Screening crystals that contain magnesium for a target band gap

Which of 10 crystals that contain magnesium has a band gap of 4.138 eV, to within 0.200 eV? Each candidate is calculated in turn with PBEsol in VASP. Previously calculated values of the mean nearest-neighbour distance are as follows for each candidate.

```
candidate     structure  mean nearest-neighbour distance (Å)
Mg2H3F             Imma                                 1.94
CaMgSi            P-6m2                                 2.84
Mg2Pt3O8           R-3m                                 2.03
Mg2Zn4CdSnO8         P1                                 2.00
Mg3TeS2            P31m                                 2.49
Mg3ZnC4N8            C2                                 1.43
MgCd2              C2/m                                 3.02
Mg3HgTe2Se2        Pmmm                                 2.83
Mg3PbB            Pm-3m                                 2.51
Y3Mg2Tl           P-3m1                                 3.17
```

For crystals that contain magnesium, previous results suggest that the band gap is mostly smaller when the mean nearest-neighbour distance is larger, and the candidates are chosen with this in mind. The first candidate is Mg3TeS2, with a band gap of 2.189 eV. As the result is too low, the search moves to a smaller mean nearest-neighbour distance, choosing Mg2H3F (1.94 Å). This gives 4.099 eV. This is the crystal that matches 4.138 eV, so the search finishes here.